Searching among crystals that contain zinc for a target Debye temperature

Which of 11 crystals that contain zinc has a Debye temperature of 216.2 K, within 10.0 K? To answer this, the Debye temperature was calculated one candidate at a time using MACE-MPA-0 in MACE 0.3.16. The mean atomic mass of every candidate is already known and is listed in the table below.

```
candidate          mean atomic mass (u)
Zn6CdO7 (Imm2)                     44.0
Zn4Cd2Te3S3 (Cm)                   80.4
MgZn3O4 (Pm-3m)                    35.6
ZnAg2SiSe2S2 (C2)                  66.4
ZnCdTe2 (I-42d)                   108.2
MgZnSe2 (P6_3mc)                   61.9
BaZn2AsP (P3m1)                    74.8
Zn3CdSiSnO8 (R3m)                  41.7
ZnCdGe2O6 (R3)                     41.9
Ti2MnZnO6 (R3)                     31.2
CaZn2SbAs (P3m1)                   73.5
```

Previous results for crystals that contain zinc reveal a tendency for a higher mean atomic mass to accompany a lower Debye temperature, and the candidates were chosen with this in mind. I started with MgZnSe2, and its Debye temperature comes out as 255.3 K. This is too high, so the next candidate should have a higher mean atomic mass: ZnAg2SiSe2S2, with a mean atomic mass of 66.4 u, which gives 216.6 K. This is close enough to the target of 216.2 K, so this crystal is the one that was sought, found after two runs.